Determination of the pressure that yields a target lattice parameter c in Sr2Cl2O (Cmmm)

The question addressed here is at which pressure the lattice parameter c of Sr2Cl2O (Cmmm) reaches 3.3755 Å, within 0.0050 Å. It is answered by PET-OMAD-S calculations in UPET 0.3.1. Calculations can be carried out only at 0, 1.5, 3 and 6 GPa.

The search begins at 6 GPa, where the value is 3.3369 Å. The current value is too low. It is known that pressure usually shortens the lattice parameters. The search therefore moves to 3 GPa, which yields 3.3773 Å. This meets the target: at 3 GPa the value is 3.3773 Å, after two runs in total. If the runs are interpolated, exactly 3.3755 Å is reached at roughly 3.13 GPa.